The question was at which biaxial strain in the (001) plane the mean nearest-neighbour distance of ThAu (Cmcm) reached 2.965 Å, within 0.001 Å. It was answered with PBEsol calculations in VASP 6.6.1. Runs were available for 0, +0.5, +1 and +1.5 %, and only for these.

The first run, at +0.5 %, gave 2.972 Å. The value was above the target. With one run only the direction was unknown, so 0 % was tried next, giving 2.976 Å. The straight line through the last two points crossed the target at about +1.38 %. At +1.5 %, the nearest setting, the result was 2.964 Å. This was within the tolerance, and the search ended after three runs.